### Setting the volume per atom of TiPdSi2 (P4/mmm) by biaxial strain in the (001) plane

At which biaxial strain in the (001) plane does the volume per atom of TiPdSi2 (P4/mmm) reach 14.163 Å³, within 0.020 Å³? r2SCAN calculations in VASP are used to find out. Runs are available only at -1, 0, +1 and +2 %.

We begin at 0 % and obtain 14.047 Å³.

The result so far is too low. Since stretching a crystal usually gives it more volume, the next run uses +1 %, which gives 14.176 Å³.

The value falls inside the tolerance, and the search ends here.

Linear interpolation between the runs places the exact value of 14.163 Å³ at about +0.90 %.